Share of Ti replaced by Ge as a means of setting the formation energy of TiO2 (P3_221)

We determine the share of Ti replaced by Ge at which the formation energy of TiO2 (P3_221) reaches -2.1127 eV/atom to within 0.0700 eV/atom, using PBEsol calculations performed with Quantum ESPRESSO. The set of settings at which runs were possible comprises 0, 33.3, 66.7 and 100 % and no others.

The search starts at 33.3 % and returns -2.5810 eV/atom. The first value is below the target, and a single point cannot show the trend. A run at 0 % therefore follows, giving -3.0328 eV/atom. A linear estimate from the last two runs gives about 68 %. The nearest setting that can be used is 66.7 %, yielding -2.1332 eV/atom. This value lies within the tolerance, and the search therefore ends after three runs.